Goal: a mean nearest-neighbour distance of 2.4670 Å for Ga3InSe2S2 (P3m1), within 0.0020 Å, by adjusting the biaxial strain in the (0001) plane. All runs use PBE+D3(BJ) in GPAW. The available settings are 0, +1, +2 and +3 %. I cannot run the calculation at any other value.

Starting at 0 %, I get 2.4613 Å. So far the result has been too low. Stretching a crystal usually moves its atoms apart, which is why I chose +1 % for the next run. The result was 2.4701 Å. Neither 0 % nor +1 % is close enough, although the target of 2.4670 Å lies between their results and no setting sits between them. The better of the two is +1 % at 2.4701 Å. Drawing a straight line between the two results, I estimate about +0.6 %.